**Searching crystals of space group P4/mmm that contain phosphorus for a chosen volume per atom**

The task is to pick from 13 crystals of space group P4/mmm that contain phosphorus the one whose volume per atom is 20.23 Å³, to within 0.30 Å³. Each candidate in turn is calculated with PBE, using the unnamed code.

The candidates and their known mean atomic mass are as follows.

```
candidate  mean atomic mass (u)
GaIn3P4                    67.3
B3Sb2P                     51.2
BP4                        26.9
ScB2P3                     26.6
GaP3                       40.7
SnP5                       45.6
ScBSbP3                    45.1
Si3P                       28.8
Ge3P4                      48.8
Ga3P                       60.0
TaPTe                     113.2
Ti4BeP                     38.6
InP                        72.9
```

A guide for crystals of space group P4/mmm that contain phosphorus: when the mean atomic mass is higher, the volume per atom is mostly larger. Earlier results show this.

The first candidate is TaPTe. Its volume per atom comes out as 22.91 Å³.

The value is too high. Next comes InP, whose mean atomic mass is lower, at 72.9 u. It gives 22.02 Å³.

That is too high. So we take a crystal with a lower mean atomic mass: Ga3P, at 60.0 u. It gives 17.74 Å³.

The last two results, joined by a straight line, point to a mean atomic mass of about 67.5 u. Nearest among the remaining crystals is GaIn3P4, with 67.3 u. Its result is 20.34 Å³.

That matches the target of 20.23 Å³. The search ends here.